Finding the pressure that gives BaMgSe2 (R-3m) a desired maximum zone-centre phonon frequency without LO shift

The question here is at which pressure the maximum zone-centre phonon frequency without LO shift of BaMgSe2 (R-3m) reaches 256.0 cm⁻¹, within 1.0 cm⁻¹. Calculations with PBE in Quantum ESPRESSO 7.5 are used to answer it. Calculations are available only at the following settings: 0, 2, 4 and 6 GPa.

The first run, at 0 GPa, gives 227.9 cm⁻¹. The opening run was placed at the edge of the range of settings. Its result fell short of the target, which leaves only the settings on one side to explore. Moving to 4 GPa gives 247.6 cm⁻¹. From a linear estimate based on the last two runs, the target should be reached near 5.7 GPa. The closest setting we can use is 6 GPa, and it yields 256.4 cm⁻¹. This is close enough to 256.0 cm⁻¹ to end the search, which took three runs in total.

Each run mentioned above appears in the table that follows, listed in the sequence in which it was made.

```
pressure (GPa)  max. phonon at Γ, no LO shift (cm⁻¹)
0                                              227.9
4                                              247.6
6                                              256.4
```